Which biaxial strain in its plane gives the wanted mean nearest-neighbour distance for Hf2TeSe3 (single layer)

The task is to find the biaxial strain in its plane at which the mean nearest-neighbour distance of Hf2TeSe3 (single layer) reaches 2.6965 Å, within 0.0008 Å. Calculations with PET-OMAD-S in UPET 0.3.1 answer it. Only 0, +0.8, +1.6 and +2.4 % can be used. Other settings are not available for runs.

The first run is at +0.8 %. It gives 2.6917 Å.
The value so far is too low. It is known that stretching a crystal usually moves its atoms apart. The next setting is therefore +2.4 %. It gives 2.7017 Å.
A straight line through the last two runs reaches the target at about +1.57 %. The nearest available setting is +1.6 %. It gives 2.6966 Å.
This lies within the tolerance. The search took three runs.